**Candidates from crystals of four elements for a required mean nearest-neighbour distance**

Using MACE-MPA-0 in MACE, calculate the mean nearest-neighbour distance of 10 crystals of four elements one by one until one comes to 2.702 Å within 0.020 Å. Before starting, the mean atomic mass of each crystal is available, as follows.

```
candidate	structure	mean atomic mass (u)
Nb2AlCo7Mo3	R3m	70.2
FeCo2Ni2W3	Cmm2	105.3
AlGaIn2As4	Pmm2	78.3
KLaRu2O6	Imm2	47.6
Li3V2SbO6	C2/m	28.4
FeCoNi2B4	Pm	34.4
Zn2PbSbP	P4mm	98.1
KYMo2O6	P-6m2	41.6
Fe3Ni5Pt3Ir	Pmmm	103.2
ZnCdSeS	Pmc2_1	72.2
```

Past results for crystals of four elements: where the mean atomic mass is higher, the mean nearest-neighbour distance is mostly larger too. Choosing candidates on that basis. The first crystal calculated is Li3V2SbO6, giving 2.079 Å. That is below the target. Moved to a higher mean atomic mass with Zn2PbSbP, at 98.1 u. Result: 2.702 Å. This crystal meets the target of 2.702 Å. Search ended after two runs.